### Finding the pressure at which LaAlO3 (R-3c) reaches a target elastic constant C13

At which pressure the elastic constant C13 of LaAlO3 (R-3c) comes to 107.2 GPa, within 2.0 GPa, is settled here by calculations with PBEsol in VASP. Within this work, runs are possible at 3, 6, 9 and 12 GPa and at no other settings.

With 6 GPa as the first setting, the result is 117.8 GPa.

Since the value is too high and one run alone cannot show the direction, a second run follows at 9 GPa, giving 127.7 GPa.

A straight line through the last two runs reaches the target at about 2.8 GPa. The nearest available setting is 3 GPa, and it gives 107.4 GPa.

This is within the tolerance, so the search ends here.

For reference, every run discussed in this section is collected in the following table in chronological order.

```
pressure (GPa),C13 (GPa)
6,117.8
9,127.7
3,107.4
```